# Searching crystals of space group P-6m2 that contain sulfur for a target formation energy

The goal is a formation energy of -0.340 eV/atom, within 0.020 eV/atom, among 10 crystals of space group P-6m2 that contain sulfur. Each candidate is calculated in turn, using rev-vdW-DF2 in VASP 6.6.1. Earlier calculations give the mean nearest-neighbour distance of each candidate, listed below.

```
candidate  mean nearest-neighbour distance (Å)
WMo2SnS8                                 2.459
WMo3Te6S2                                2.635
ReWS4                                    2.411
W2MoSnS8                                 2.460
Mo3SnS8                                  2.458
WMoS4                                    2.413
Mo2Te2SeS                                2.599
Ti2SeSO                                  2.305
HfMoTe2S2                                2.690
NbW3S8                                   2.430
```

The choice is guided by earlier results for crystals of space group P-6m2 that contain sulfur: where the mean nearest-neighbour distance is larger, the formation energy is mostly higher as well.

First up is NbW3S8: -1.019 eV/atom. Since the result falls short, the next pick has a larger mean nearest-neighbour distance: WMo3Te6S2 at 2.635 Å, yielding -0.349 eV/atom. That matches the target of -0.340 eV/atom, and the search among crystals stops here.